Finding the pressure that gives Cs4TiSnCl12 (P4/mmm) a set mean nearest-neighbour distance

GPAW calculations with PBEsol guide the search. The target is a mean nearest-neighbour distance of 2.659 Å for Cs4TiSnCl12 (P4/mmm), within 0.002 Å. We vary the pressure. We restrict the search to the settings we can compute, which are 0, 0.5, 1 and 2 GPa.

At 0 GPa the calculation gives 2.664 Å. Here pressure usually brings the atoms closer together. Our result is too high, so 0.5 GPa is the sensible next step. It yields 2.652 Å. Two neighbouring settings, 0 GPa and 0.5 GPa, enclose the target of 2.659 Å. Still, both results miss the tolerance, and no setting lies between them. We take 0 GPa as the closest, at 2.664 Å. The straight-line estimate for the target is about 0.21 GPa.